Calculations at the rVV10 level in VASP 6.6.1 are used here to find at which strain along [010] under uniaxial stress the uniaxial stress of WMoO6 (Pm) equals -5.11 GPa, within 0.60 GPa. At present, the calculations can be carried out at -2.4, -1.2, +1.2 and +2.4 % only.

The first run, at -1.2 %, gives -2.80 GPa. So far the result is too high. It is known that more stretching needs more tensile stress. Following this, the search moves to -2.4 % and obtains -5.51 GPa. That is close enough to -5.11 GPa, and the search stops after two runs.